Our task is to find, among 11 crystals that contain aluminium, a crystal whose minimum direct gap equals 1.8 eV within 0.2 eV. Calculations with G0W0@PBE in VASP 6.6.1 are carried out for one candidate at a time. It should be mentioned that the crystal structures had been relaxed with PBEsol before these values were calculated. For all candidates, the mean atomic mass is known in advance. The values are as follows.

| candidate | structure | mean atomic mass (u) |
|---|---|---|
| Al5InAs6 | P3m1 | 58.27 |
| ScAlB2N4 | Pm | 18.70 |
| Al2S3 | R3 | 30.03 |
| RbAlO2 | Fd-3m | 36.11 |
| AlBN2 | R3m | 16.45 |
| Al5InAs6 | Cm | 58.27 |
| Al2GaP3 | Cc | 36.10 |
| MgAl2C2 | P-3m1 | 20.46 |
| Al3AsP2 | I-4m2 | 36.30 |
| Al2GaInSb4 | Pmm2 | 90.69 |
| AlGaSbAs | R3m | 73.35 |

Earlier results for crystals that contain aluminium show that those with a higher mean atomic mass mostly have a smaller minimum direct gap. This guides the choice of the next candidate.

1. For MgAl2C2, the first candidate, the minimum direct gap is found to be 3.8 eV.
2. Too high a value calls for a higher mean atomic mass. The next candidate is Al5InAs6 (P3m1), at 58.27 u, and it yields 1.9 eV.

With 1.9 eV, Al5InAs6 (P3m1) meets the target of 1.8 eV. The search required two runs.